Dependence of the lattice parameter c of Sn6O (P-31m) on pressure

For Sn6O (P-31m), we seek the pressure at which the lattice parameter c comes to 5.23 Å within 0.01 Å, using PBEsol calculations in VASP. Calculations are available only at 0, 2, 4 and 8 GPa, so the answer must be chosen from these settings.

Starting at 0 GPa gives 5.31 Å. It is known that pressure usually shortens the lattice parameters. The present value is too high, so the search moves to 2 GPa and obtains 5.26 Å. From a linear estimate based on the last two runs, the target should lie near 3.2 GPa. The run at 4 GPa, the nearest available setting, gives 5.22 Å. This meets the target of 5.23 Å within the tolerance, and no further runs are needed.